### HfTiO4 (I-4m2): the strain along [001] under uniaxial stress that gives the wanted volume per atom

For HfTiO4 (I-4m2), the strain along [001] under uniaxial stress giving a volume per atom of 12.919 Å³ (within 0.010 Å³) is determined by a series of PBE runs in ABINIT. Calculations are available for -1, 0, +1 and +2 % only.

A first run at 0 % gives 12.953 Å³. So far the value is too high. -1 % is tried next, since stretching a crystal usually gives it more volume. It gives 12.901 Å³. The search ends without a match. Between the adjacent settings -1 % and 0 % the target of 12.919 Å³ is crossed, but both results are outside the tolerance. The nearest is -1 % with 12.901 Å³, and interpolation suggests about -0.7 %.